The question is at which biaxial strain in the (010) plane the density of Ba2ScTaO6 (Pmm2) reaches 7.47 g/cm³, within 0.01 g/cm³. I answer it with PBEsol calculations in VASP 6.6.1. The protocol allows runs at -3, -2, -1 and 0 % and at no other settings.

My first calculation is at 0 %, with a result of 7.17 g/cm³.

So far the value is too low. It is known that stretching a crystal usually lowers its density. I therefore choose -2 % as the next setting and obtain 7.37 g/cm³.

Drawing a straight line through the last two runs puts the target at roughly -3.0 %. I take -3 %, the nearest available, and get 7.47 g/cm³.

This is within the tolerance, so I stop here.